**Screening crystals that contain sulfur for a target volume per atom**

Which of 10 crystals that contain sulfur has a volume per atom of 30.61 Å³, within 0.50 Å³? To find out, we calculate the volume per atom of one candidate after another with PET-OMat-S+D3(BJ) in UPET 0.3.1. Each candidate's mean atomic mass, which is known beforehand, is given below.

```
candidate    structure  mean atomic mass (u)
Hg2TeS           P-4m2                 140.2
WMoSe3S             Cm                  91.5
Ga2Cu2SeS3          C2                  55.2
In6TeSe3S2          Cm                  93.1
ZnCd3Te2SeS         Pm                  96.1
Mg2TeS            P3m1                  52.1
MoS2               R3m                  53.4
Zr2SeS3           P3m1                  59.6
W3MoS8            Imm2                  75.3
WMo2Se2S4           Cm                  73.5
```

In earlier results for crystals that contain sulfur, crystals with a higher mean atomic mass were mostly found to have a larger volume per atom. This is taken into account when selecting the next candidate. The first candidate is Ga2Cu2SeS3, and its volume per atom comes out as 19.16 Å³. This is too low, so a crystal with a higher mean atomic mass is next: ZnCd3Te2SeS, whose mean atomic mass is 96.1 u. It gives 29.06 Å³. That is below the target, so we choose Hg2TeS, whose mean atomic mass of 140.2 u is higher. It gives 30.40 Å³. This crystal is the one sought, and the search ends with three runs in total.